# The energy above the bulk of ZnPbO2 (P4mm) as a function of the number of layers

For ZnPbO2 (P4mm), the aim is an energy above the bulk of 0.454 J/m², within 0.007 J/m², and the quantity to be varied is the number of layers. The calculations were carried out at the r2SCAN+rVV10 level in the unnamed code. Calculations are, however, available only at 1, 2, 3 and 4 layers, so the answer must be drawn from these settings alone.

Starting at 1 layer, one obtains 0.349 J/m².

3 layers is taken next, because the first run, made at the outermost setting, returned a value that was too low and so left only one direction open. The value at 3 layers is 0.456 J/m².

As this is within the tolerance of the target, the search is complete, having required two runs in all.